This search looks for the biaxial strain in the (001) plane that brings the minimum direct gap of Al2GaAs3 (Imm2) to 1.23 eV within 0.02 eV, using GPAW with PBEsol. You can choose from 0, +1, +2 and +3 %. Other settings cannot be run.

At 0 %, the first calculation comes out at 1.35 eV. With the first run at the end of the range already too high, every remaining candidate lies on one side. The workflow picks +1 % and obtains 1.22 eV. Since the value is within the tolerance, the workflow stops at this point. An interpolation between the calculated points puts exactly 1.23 eV at around +0.92 %.